## Screening crystals of space group P1 for a chosen band gap

Target: a band gap of 3.424 eV (tolerance 0.100 eV) among 14 crystals of space group P1. I run PBEsol in VASP on one candidate after another. Before these calculations I had relaxed all crystal structures with PBE.

The mean atomic mass is already known for every candidate:

| candidate | mean atomic mass (u) |
|---|---|
| Zr3HfS8 | 59.05 |
| Al2In4As5P | 76.57 |
| SiGe3N4O2 | 33.40 |
| TaNbAl2N4O2 | 41.58 |
| Mg2ZnCdTe4 | 92.10 |
| Fe2NiPdPt2 | 111.16 |
| NbVZnCdO7 | 39.42 |
| Si2GeSn3C4 | 53.30 |
| NaAgBi2P4Se12 | 81.02 |
| In7Sb3As3P | 101.77 |
| Ti2TaVO8 | 37.97 |
| Fe4NiPd3Pt4 | 115.14 |
| Mg4Si3GeN8 | 22.89 |
| HfSi2GeN4O2 | 39.53 |

Among crystals of space group P1, a higher mean atomic mass has mostly gone with a smaller band gap in earlier results, so I let the mean atomic mass guide my choice. First candidate: Si2GeSn3C4. Its band gap comes out as 0.536 eV. Since the value is too low, I pick Mg4Si3GeN8, whose mean atomic mass is lower at 22.89 u. Result: 3.471 eV. It matches 3.424 eV within the tolerance, so this is the crystal I wanted.